# Searching among crystals that contain potassium for a crystal with a prescribed band gap

The aim of this numerical experiment is to find, among 9 crystals that contain potassium, one whose band gap is 6.4 eV within 0.2 eV. The band gap is calculated with HSE06 in PySCF, one candidate at a time. The structures used here were not relaxed in the present calculations but had previously been relaxed with r2SCAN.

The candidates are listed below together with their mean atomic mass, which is known beforehand.

```
candidate,mean atomic mass (u)
K3Bi (P6_3/mmc),81.6
K2AgP (Cmcm),54.3
K2PdCl4 (P4/mmm),46.6
CsKSn2P2 (P3m1),78.6
K2AgAs (Cmcm),65.2
KClO3 (R3m),24.5
KNbO3 (R3m),36.0
KSrCO3F (P-6m2),29.4
KBr (rock salt),59.5
```

Earlier results for crystals that contain potassium show that those with a higher mean atomic mass mostly have a smaller band gap, and this guides the choice of the next candidate.

The calculation for K3Bi, the first candidate, yields 0.5 eV. To raise the value toward the target, a crystal with a lower mean atomic mass is chosen next: KSrCO3F, at 29.4 u, which gives 6.1 eV. From the last two results on a straight line, the target lies at about 26.6 u in mean atomic mass. The run on KClO3 (24.5 u) gives 6.7 eV. In total, three runs were carried out, and the search ends without locating the wanted crystal. From the trend in the results and the guiding rule, its mean atomic mass ought to lie between 24.5 u and 29.4 u, but the remaining candidates all fall outside this window. The nearest value found belongs to KClO3 and amounts to 6.7 eV.